This section finds the volume per atom giving TaAs (rock salt) a pressure of −5.7 GPa, within 0.8 GPa, using PBE calculations in VASP 6.6.1. The permitted settings are 17.247, 17.521, 17.886, 18.308, 18.616 and 18.981 Å³. No other values can be requested.

At 18.308 Å³, the first calculation yields −0.1 GPa.

18.981 Å³ is chosen next. The value so far is too high, and a smaller volume means a higher pressure. The run with 18.981 Å³ gives −5.2 GPa. That lies within the tolerance, so no further runs are made.